We look for the biaxial strain in its plane at which SnSeS (single layer) has a band gap of 0.99 eV, within 0.01 eV. All runs use revPBE in FLEUR MaX-R8.1. All calculations use structures relaxed with PBEsol. Calculations can be run at 0, +1, +2 and +3 % and at no other settings.

The first run, at 0 %, gives 0.94 eV. Since the first run, at an extreme setting, came out too low, settings on only one side are left. Next: +1 %, giving 0.98 eV. The result meets the target of 0.99 eV within tolerance, and the search is complete.